# Screening crystals that contain gold by longitudinal speed of sound

We calculate the longitudinal speed of sound of 11 crystals that contain gold with r2SCAN in VASP 6.6.1, one candidate at a time, until one comes within 0.1 km/s of 3.7 km/s. Earlier calculations give the volume per atom of all candidates, collected in the following table.

```
candidate            volume per atom (Å³)
ThAu (Cmcm)                         26.10
AuPt (WC type)                      16.43
AuSn (R-3m)                         22.81
InAu2Sn (P-6m2)                     22.51
AuPd3 (Cu3Au type)                  15.60
Au2O (Pn-3m)                        17.66
AuPd3 (Cmmm)                        15.63
InAu2 (I4/mmm)                      19.41
AuPt (R-3m)                         16.34
Au7W (Fm-3m)                        17.35
In3AuSb2Te2 (P-4m2)                 34.33
```

Previous results for crystals that contain gold show longitudinal speed of sound mostly decreasing as volume per atom increases, so the candidates are chosen with that in mind.

To begin, we calculate ThAu and obtain 3.1 km/s.

That is too low, so we move to a crystal with a smaller volume per atom: InAu2, at 19.41 Å³. It gives 2.8 km/s.

With InAu2, the result moved away from the target. The volume per atom is a useful guide here, but not a complete one. We need to go up, so we try AuPd3 (Cu3Au type), whose volume per atom of 15.60 Å³ is smaller. The calculation gives 4.2 km/s.

The last two results, joined by a straight line, point to a volume per atom near 16.96 Å³. Running Au7W, whose volume per atom of 17.35 Å³ is the nearest among those left, gives 3.3 km/s.

A linear estimate from the last two results points to a volume per atom of roughly 16.57 Å³. We take AuPt (WC type), at 16.43 Å³ the nearest one left, and obtain 3.7 km/s.

This is the crystal we were looking for, and the search ends here.